We search 9 crystals of space group Fm-3m that contain oxygen for one with a shear modulus of 96.33 GPa. A deviation of up to 2.00 GPa is accepted. Each candidate is calculated in turn with PBEsol in VASP.

For each candidate, earlier calculations provide the formation energy. The table collects these values.

\begin{tabular}{lr}
\hline
candidate & formation energy (eV/atom) \\
\hline
Sr2TiMnO6 & -2.8571 \\
Ba2TiPbO6 & -2.5006 \\
Sr2ZrSnO6 & -2.8632 \\
Ba2TaSnO6 & -2.6346 \\
BaSrHf2O6 & -3.4786 \\
Na2NbVO6 & -2.4060 \\
Sr2ZnTeO6 & -2.1048 \\
BaSrTi2O6 & -3.2428 \\
BaSrZr2O6 & -3.3760 \\
\hline
\end{tabular}

For crystals of space group Fm-3m that contain oxygen, earlier results link formation energy and shear modulus. When the formation energy is higher, the shear modulus is mostly lower. This guides the search.

The search begins with BaSrHf2O6, which gives 108.99 GPa.

This result is too high. A crystal with a higher formation energy is tried next. That is BaSrZr2O6, with a formation energy of -3.3760 eV/atom. It gives 96.67 GPa.

This value is close enough to 96.33 GPa. The search is complete after two runs.